We want to find the isotropic strain at which Rh (fcc) has a shortest interatomic distance of 2.585 Å, give or take 0.010 Å. To do so, we run calculations with r2SCAN in the unnamed code. It helps to keep in mind that the calculations cover just -3.78, -1.48, -1.04, -0.79, 0, +1.13 and +4.03 %, and nothing beyond these settings.

The search opens at 0 %, with a result of 2.688 Å. It is known that stretching the lattice lengthens the bonds. Because the result obtained so far is too high, the next run uses -1.04 %, and it yields 2.659 Å. If the result changed in a straight line, the target would lie at about -3.69 %. The run at -3.78 %, the nearest available setting, gives 2.585 Å. The value now falls within the accepted range around the target, so the search is complete after three runs.